**Screening crystals of three elements for a target transverse speed of sound**

The task is to find a crystal with a transverse speed of sound of 1.4 km/s among 11 crystals of three elements. A result within 0.1 km/s counts. We run PBE in VASP 6.6.1, one candidate at a time.

From earlier calculations, we have the following values of mean nearest-neighbour distance.

```
candidate  structure  mean nearest-neighbour distance (Å)
Y4P3N          Pm-3m                                2.756
Li4SiO4         Cmcm                                1.789
HfTaC2        P4/mmm                                2.271
Al4BiSb3       P-4m2                                2.713
BaSr3F8        Pm-3m                                2.567
InFeCo2      Heusler                                2.587
Al5Ni3Cu2     P4/mmm                                2.516
Na4Br3F        Pm-3m                                2.913
ZrWC            P3m1                                2.198
CsHgSb      P6_3/mmc                                3.287
TiNbMo2         C2/m                                2.724
```

Among crystals of three elements, a larger mean nearest-neighbour distance mostly goes with a lower transverse speed of sound. This guides our choice.

We begin with BaSr3F8. Its calculated transverse speed of sound is 2.6 km/s.

Above the target, so the next candidate should have a larger mean nearest-neighbour distance. Na4Br3F, at 2.913 Å, gives 2.1 km/s.

Too high, so the next pick has a larger mean nearest-neighbour distance. That is CsHgSb, at 3.287 Å, and it comes out at 1.4 km/s.

So this is the crystal that matches the target of 1.4 km/s. The search ends.